I want to find the pressure at which MgSc2O4 (R3m) has a band gap of 2.83 eV, to within 0.01 eV. The runs use PBEsol in VASP. The calculations can be set up at 0, 2.5, 5 and 10 GPa, and at no other settings.

Starting at 0 GPa, the calculation gives 2.87 eV. The value from the first run, taken at an end of the range, was too high. The settings left to try all lie on the same side of it. Of these, 2.5 GPa is next, with a result of 2.85 eV. A straight line through the last two runs reaches the target at about 5.0 GPa. The nearest available setting is 5 GPa, which gives 2.83 eV. With 2.83 eV at 5 GPa, the target of 2.83 eV is met. The search used three runs.